**Tuning the minimum direct gap of ScAl2GaO6 (R3) by biaxial strain in the (0001) plane**

This entry seeks the biaxial strain in the (0001) plane at which ScAl2GaO6 (R3) has a minimum direct gap of 3.617 eV. A deviation of 0.050 eV is accepted. The runs use PBEsol in SIESTA 5.4.2. The permitted settings are 0, +1.5, +3 and +4.5 %. Runs at other settings are not possible.

Starting at 0 % gives a value of 4.270 eV. The first setting tried was the outermost one available. The value it produced was too high. Only one direction is left open. The next run uses +3 % and returns 3.585 eV. This is close enough to the target. No further runs are needed. Interpolating between the runs gives about +2.86 % for exactly 3.617 eV.